Calculations with MACE-MPA-0 in MACE are run on 14 crystals of space group R32 that contain oxygen, one after the other, until one has a volume per atom of 11.892 Å³ within 0.300 Å³.

We already have the mean atomic mass for every candidate, as follows.

| candidate | mean atomic mass (u) |
|---|---|
| Sc2SnPbO6 | 51 |
| ZnCdC2O6 | 30 |
| YAuO3 | 67 |
| Ba2Au3Sb3O8 | 85 |
| La2ZrPbO6 | 67 |
| AlIn2BO6 | 36 |
| CrCoO3 | 32 |
| MgGeO3 | 29 |
| AlGaB2O6 | 21 |
| SrSc2SnO6 | 39 |
| LuAlO3 | 50 |
| ScInO3 | 42 |
| LaIn3B4O12 | 36 |
| ScIn3O6 | 49 |

Among crystals of space group R32 that contain oxygen, earlier results link a higher mean atomic mass to a larger volume per atom in most cases. We use this to choose.

A first calculation on ZnCdC2O6 gives 10.902 Å³.

This is too low. A crystal with a higher mean atomic mass is next: AlIn2BO6, with 36 u. It gives 11.705 Å³.

This crystal is the one that was looked for.